## A screen of crystals that contain gallium for a chosen volume per atom

Which of 10 crystals that contain gallium has a volume per atom of 30.42 Å³, within 0.70 Å³? We calculate the volume per atom one candidate at a time with PBE in VASP 6.6.1. Known values of mean atomic mass for all candidates:

<table>
<tr><th>candidate</th><th>mean atomic mass (u)</th></tr>
<tr><td>ZrMn6GaSn5 (P-6m2)</td><td>83.4</td></tr>
<tr><td>ScGaGeS4 (I-4m2)</td><td>45.1</td></tr>
<tr><td>AlGa6Sb7 (R3m)</td><td>92.7</td></tr>
<tr><td>AlGaAu2O4 (P-3m1)</td><td>69.3</td></tr>
<tr><td>Ga6In2SbAsP6 (Cm)</td><td>64.4</td></tr>
<tr><td>Tb2Ga2Co15C3 (R-3m)</td><td>62.6</td></tr>
<tr><td>Ga2InAu3Sb2 (Pmm2)</td><td>136.1</td></tr>
<tr><td>AlGa2In2Sb5 (Imm2)</td><td>100.5</td></tr>
<tr><td>Ga2NiRh4Sb (Pbam)</td><td>91.4</td></tr>
<tr><td>Al2GaInP2N2 (Pm)</td><td>41.1</td></tr>
</table>

Among crystals that contain gallium, a higher mean atomic mass has mostly gone with a larger volume per atom in earlier results, and the search uses this as a guide. The first candidate is AlGa2In2Sb5, with a volume per atom of 32.53 Å³. Above target, so we choose a lower mean atomic mass. Ga2NiRh4Sb (91.4 u) gives 14.75 Å³. A straight line through the last two results puts the target at a mean atomic mass of about 99.4 u. Of the candidates left, AlGa6Sb7 comes nearest with 92.7 u, and it gives 30.04 Å³. That matches the target of 30.42 Å³, and the search among crystals stops here.